Here we look for the biaxial strain in the (0001) plane at which the basal-plane lattice thermal conductivity at 300 K of InAgO2 (R-3m) equals 10.3 W/(m K), within 0.2 W/(m K), based on PET-MAD-S 1.6 calculations in UPET 0.3.1. Runs are available only at the following settings: 0, +1.2, +2.4 and +3.6 %.

The search starts at 0 %, which gives 13.9 W/(m K). Since the first value, taken at one end of the available settings, was too high, the remaining candidates all lie on a single side. Next comes +2.4 %, and it gives 10.7 W/(m K). Going the same way a bit further, the run at +3.6 % gives 9.7 W/(m K). The search ends without a match. Settings +2.4 % and +3.6 % are neighbours, and the target of 10.3 W/(m K) falls between their results, yet both miss the tolerance. The nearer one is +2.4 %, which gives 10.7 W/(m K). Drawing a straight line between the two results puts 10.3 W/(m K) at roughly +2.9 %.